**Target substitution energy in aluminium-doped crystals**

We search 11 aluminium-doped crystals for a substitution energy of 3.82 eV, within 0.10 eV. One candidate is calculated at a time, with r2SCAN in the unnamed plane-wave code. Earlier calculations give the change in volume per atom of every candidate. The values are listed below.

```
candidate    crystal structure                      defect  change in volume (%)
SiGe7                   Pmn2_1  Al-doped, cell of 32 atoms                 0.695
Mg3Zn2O5                  R-3m  Al-doped, cell of 40 atoms                 0.689
CuSn                 NiAs type  Al-doped, cell of 32 atoms                −1.291
ZrTiSi2                 Pmc2_1  Al-doped, cell of 32 atoms                 0.772
Cd3Cu2Sn3O8                 C2  Al-doped, cell of 32 atoms                 0.584
Zn2In2CdO6                 R3m  Al-doped, cell of 44 atoms                −0.810
TaSiC2                    P3m1  Al-doped, cell of 48 atoms                 0.600
WB3                       R-3m  Al-doped, cell of 32 atoms                 3.522
Cs2PtI6                  Fm-3m  Al-doped, cell of 36 atoms                −0.574
Si9Ge                      R3m  Al-doped, cell of 40 atoms                 0.676
WSi2                    P6_222  Al-doped, cell of 27 atoms                 0.610
```

Earlier results for aluminium-doped crystals show that those with a larger change in volume per atom mostly have a higher substitution energy. This guides the choice. The first candidate is Al-doped Cd3Cu2Sn3O8. Its substitution energy comes out as −2.37 eV. The result is below the target. Next is Al-doped WB3, whose change in volume per atom is larger, at 3.522 %. It gives 3.82 eV. This crystal meets the target of 3.82 eV. The search ends here.